The target is a density of 6.57 g/cm³ ± 0.01 g/cm³ for ScInN2 (R-3m). The required biaxial strain in the (0001) plane is found from AM05 runs in SIESTA. Calculations are available only at -0.75, 0, +0.75 and +1.5 %.

The run at 0 % returns 6.50 g/cm³.
The result so far is too low. Given that stretching a crystal usually lowers its density, -0.75 % is run next and yields 6.57 g/cm³.
This satisfies the tolerance, and the search is complete after two runs.